For Ni4SiSn3 (Pm), the question is which biaxial strain in the (010) plane gives a density of 8.11 g/cm³, within 0.01 g/cm³. Calculations with MACE-MPA-0, run in MACE, are used to answer it. For this question, results exist at -1.5, 0, +1.5 and +3 % only.

The search starts at +3 %, and the value there is 8.07 g/cm³.

Because stretching a crystal usually lowers its density, a result that is too low tells us which side to search on. The next run uses 0 % and gives 8.16 g/cm³.

A linear estimate from the last two results puts the target near +1.7 %. We run the closest available setting, +1.5 %, and obtain 8.11 g/cm³.

That result is close enough to the target of 8.11 g/cm³, and no further runs are needed.